Which of 10 crystals that contain rubidium has a band gap of 4.2 eV, within 0.2 eV? The band gap is calculated with PBEsol in GPAW, one candidate at a time.

For each candidate, the mean atomic mass is known in advance. It is listed here.

| candidate | mean atomic mass (u) |
|---|---|
| RbBa3 (P6_3/mmc) | 124.4 |
| RbLiS (P6_3/mmc) | 41.5 |
| RbKAl2F8 (Cmmm) | 27.5 |
| Cs2Rb (Fmmm) | 117.1 |
| Rb5PF2 (P4/mmm) | 62.0 |
| Rb2Pd3S4 (Fmmm) | 68.7 |
| CsRbMnH6 (F-43m) | 31.0 |
| RbYMg4As4 (P2/m) | 57.1 |
| Rb5KF6 (C2/m) | 48.4 |
| RbSO2F (P2_1/m) | 33.7 |

We can be guided by a trend seen before in crystals that contain rubidium: those with a higher mean atomic mass mostly have a smaller band gap.

For the first candidate, Rb5PF2, we obtain a band gap of 0.0 eV.

Since the value is too low, we look for a lower mean atomic mass. RbKAl2F8, at 27.5 u, gives 7.0 eV.

The linear estimate from the last two results is a mean atomic mass of about 41.3 u. We take RbLiS, whose mean atomic mass of 41.5 u is nearest, and obtain 2.4 eV.

A straight line through the last two results puts the target at a mean atomic mass of about 36.0 u. Of the remaining crystals, RbSO2F comes nearest (33.7 u), and it gives 4.1 eV.

We have found the crystal we were looking for, which ends the search.